**Finding a wanted ionisation energy among films with (11-20) faces**

The task is to identify, from 9 films with (11-20) faces, a crystal whose ionisation energy equals 5.641 eV within 0.080 eV. I proceed candidate by candidate, calculating the ionisation energy with LDA in Quantum ESPRESSO 7.5. I did not relax the structures with the method used for the properties but beforehand, with PBE.

I begin with the band gap of the candidates, known from earlier calculations and given in the table below.

\begin{tabular}{lrrr}
\hline
candidate & crystal structure & film & band gap (eV) \\
\hline
Mg2SeS(11-20) & R3m & 8.3 Å & 2.73 \\
Si2GeC(11-20) & P3m1 & 7.1 Å & 0.31 \\
Cd2TeS(11-20) & – & 8 Å, Te at the surface & 1.64 \\
MgBeO2(11-20) & P3m1 & 7.6 Å & 3.43 \\
ZnBeTeS(11-20) & R3m & 7.8 Å & 1.86 \\
Ba2SO(11-20) & P3m1 & 9.2 Å & 2.02 \\
GaInSb2(11-20) & P3m1 & 9.1 Å & 0.87 \\
Cs2O(11-20) & R-3m & 10.7 Å & 0.50 \\
Cd2SeS(11-20) & R3m & 4.3 Å & 1.85 \\
\hline
\end{tabular}

My choice is guided by earlier results for films with (11-20) faces, in which those with a larger band gap mostly also show a higher ionisation energy.

For Ba2SO(11-20), the first candidate, I obtain 4.137 eV. As the value is too low, I went on to MgBeO2(11-20), whose band gap of 3.43 eV is larger. The calculation gives 5.682 eV. This crystal is the one sought, and two runs were enough to find it.